Our question: among 16 crystals of four elements, which one has a band gap of 0.89 eV, to within 0.10 eV? Each candidate is calculated separately with revTPSS in VASP. Before these calculations, the crystal structures had been relaxed with a different method, PBE.

Here is the mean atomic mass of each candidate, known before the search begins.

```
candidate            mean atomic mass (u)
ZnCd3Se3S (Pm)                      83.95
Al2InBN4 (P3m1)                     29.45
Mn2In8CuAu (P422)                  107.41
AlGaBP3 (C222_1)                    33.41
Sc2AlInN4 (Cm)                      35.97
HfTaVC3 (C2/c)                      74.40
BaAlCdSi2 (P3m1)                    66.58
ZrTiPb2O6 (P4mm)                    64.95
Ca2TiSnO6 (Pmm2)                    34.27
Ti2PdPtSi2 (Pmn2_1)                 75.57
Li2PtOsO6 (R-3)                     49.52
LaRu2BiO6 (R3)                      64.60
Zr2HfGeO8 (P-42m)                   46.80
Si2GeSnO8 (C2)                      31.29
CdPdPtSb (P3m1)                    133.92
Al2GaInO6 (Cm)                      33.45
```

A useful pattern from earlier results: among crystals of four elements, a higher mean atomic mass mostly comes with a smaller band gap. We will use this as a guide.

We start with Si2GeSnO8. The calculation gives 3.55 eV. We are above the target, so we go to ZnCd3Se3S, whose mean atomic mass of 83.95 u is higher. This gives 0.86 eV. We are now close enough to the target of 0.89 eV, and this crystal is the one we wanted.